Among 10 crystals of four elements, one with a band gap of 4.488 eV within 0.200 eV is searched for. Each candidate is calculated in turn with HSE06@PBE using GPAW 26.7.0. Structures relaxed beforehand with PBEsol were used.

The following table gives the mean atomic mass of each candidate, known in advance.

| candidate | structure | mean atomic mass (u) |
|---|---|---|
| RbLiTa2O6 | R32 | 55.03 |
| Al2Ga2InN5 | Cm | 37.83 |
| MgZnHg2Te4 | Pmm2 | 125.16 |
| SrSnCO | P3m1 | 58.59 |
| CsLiH2O2 | Pm | 28.98 |
| MgZnIn4O8 | F-43m | 48.35 |
| MgZn6CdO8 | Cm | 41.06 |
| InAgTeS | I2_12_12_1 | 95.59 |
| Al2GaB3N6 | P31m | 20.01 |
| ZrHfSiO6 | P2 | 43.75 |

The choice is guided by a trend seen in earlier results for crystals of four elements: as the mean atomic mass rises, the band gap mostly falls. SrSnCO is calculated first, giving 1.271 eV. Since the value is too low, Al2GaB3N6 is calculated next for its lower mean atomic mass of 20.01 u. The result is 5.348 eV. A straight line through the last two results puts the target at a mean atomic mass of about 28.15 u. CsLiH2O2 comes nearest among those left (28.98 u) and gives 4.728 eV. A linear estimate from the last two results places the target near a mean atomic mass of 32.45 u. The closest remaining candidate, Al2Ga2InN5 at 37.83 u, yields 2.856 eV. The search was ended without a match. From the results obtained and the rule applied in the search, the wanted crystal is expected to have a mean atomic mass between 28.98 u and 37.83 u, but none of the untried candidates falls in this range. The closest value was found for CsLiH2O2, at 4.728 eV.